## Tuning the lattice parameter a of Hf3Nb3C4 (P3m1) by pressure

To establish the pressure at which the lattice parameter a of Hf3Nb3C4 (P3m1) equaled 3.188 Å to within 0.002 Å, a series of PBEsol calculations was run in GPAW 26.7.0. Only the settings 0, 2.5, 5 and 7.5 GPa were available for the calculations.

The search began at 7.5 GPa, which gave 3.159 Å.

The value obtained so far was too low. Since pressure usually shortens the lattice parameters, the search moved to 2.5 GPa, which gave 3.188 Å.

The result was accordingly accepted as matching the target of 3.188 Å, and the search was stopped.